**Finding the pressure that gives AlN (wurtzite) the wanted heat capacity at 300 K**

This section asks which pressure gives AlN (wurtzite) a heat capacity at 300 K of 15.1 J/(K·mol of atoms), within 0.1 J/(K·mol of atoms). Each run is a PET-OMAD-S calculation in UPET 0.3.1. The calculations are limited to a fixed set of settings, namely 0, 5, 10, 15 and 20 GPa.

We start at 0 GPa, which gives 15.4 J/(K·mol of atoms).

Next came 10 GPa, which gave 14.7 J/(K·mol of atoms). It was chosen because the first run, made at the outermost setting, had produced a value that was too high, leaving only the settings on one side.

A linear estimate from the last two results puts the target near 4.3 GPa. We therefore run at 5 GPa, the closest available setting, and obtain 15.0 J/(K·mol of atoms).

This meets the tolerance, and the search ends here, having taken three runs in total.